Setting the mean nearest-neighbour distance of PbTe (rock salt) through the choice of share of Te replaced by S

For PbTe (rock salt), the share of Te replaced by S giving a mean nearest-neighbour distance of 3.280 Å within 0.010 Å is located with SevenNet-l3i5 calculations in SevenNet. The accessible settings are limited to 0, 25, 50, 75 and 100 %.

A first run at 25 % gives 3.229 Å. The result is below the target. To find the direction, a second run is made at 75 %, which gives 3.080 Å.

From a straight line through the last two results, the target lies at about 8 %. We run at 0 %, the nearest setting available, and obtain 3.284 Å. This lies within tolerance, so the search stops after three runs.

The runs described above are summarized in the following table, in order of execution.

| share replaced (%) | mean nearest-neighbour distance (Å) |
|---|---|
| 25 | 3.229 |
| 75 | 3.080 |
| 0 | 3.284 |